Picking a crystal from crystals of space group R3m by its density

Among 8 crystals of space group R3m, the search looks for one whose density comes to 3.82 g/cm³, give or take 0.07 g/cm³, calculating candidates one by one with PBEsol in SIESTA.

What is known beforehand is the mean atomic mass of each crystal, listed in the table below.

| candidate | mean atomic mass (u) |
|---|---|
| CdSe | 96 |
| MnCdS2 | 58 |
| Cd2SnPb2Te5 | 140 |
| GaInSbP | 84 |
| Na2V2S3O3 | 29 |
| MnCdSe2 | 81 |
| MnCdTe2 | 106 |
| AlGaAsP | 51 |

Earlier results for crystals of space group R3m offer a useful guide: among them, a higher mean atomic mass mostly goes with a higher density. That pattern shapes the choice of which candidate to try. For Na2V2S3O3, the first crystal tried, the result is 3.35 g/cm³. Since the value is below the target, the search moves to a crystal with a higher mean atomic mass, namely MnCdS2 (58 u), which gives 4.18 g/cm³. Drawing a straight line through the two latest results suggests a mean atomic mass of roughly 45 u. The nearest remaining candidate is AlGaAsP, at 51 u, which yields 3.84 g/cm³. With that, the target of 3.82 g/cm³ is met within the tolerance, and the search has found its crystal after three runs.